## Selecting among crystals that contain thallium by maximum zone-centre phonon frequency without LO shift

The question to be answered is which of 9 crystals that contain thallium has a maximum zone-centre phonon frequency without LO shift of 223 cm⁻¹, within 8 cm⁻¹. The maximum zone-centre phonon frequency without LO shift is calculated for one candidate at a time with PBEsol in CP2K.

For all candidates, the mean atomic mass is known in advance. The values are as follows.

```
candidate	mean atomic mass (u)
LaTlSe2 (R-3m)	125.3
TlBiSe2 (R-3m)	142.8
Li2TlCd (F-43m)	82.7
HfAlTlP2 (P-4m2)	94.4
TlAgI2 (I4/mcm)	141.5
Tl3IBr2 (P-6m2)	150.0
HfAlTlBi2 (P-4m2)	165.6
GaTlAsP (R3m)	95.0
InTlSeS (R3m)	107.6
```

The selection is guided by earlier results for crystals that contain thallium, in which a higher mean atomic mass mostly accompanies a lower maximum zone-centre phonon frequency without LO shift. GaTlAsP is calculated first. The result is 328 cm⁻¹. The value lies above the target. A candidate with a higher mean atomic mass is therefore needed, and LaTlSe2, with 125.3 u, is calculated, giving 155 cm⁻¹. From a linear estimate based on the last two results, the target should be met at a mean atomic mass near 113.4 u. The closest candidate left is InTlSeS, with 107.6 u, for which 224 cm⁻¹ is obtained. Since the target of 223 cm⁻¹ is met within the tolerance, this crystal is taken as the answer.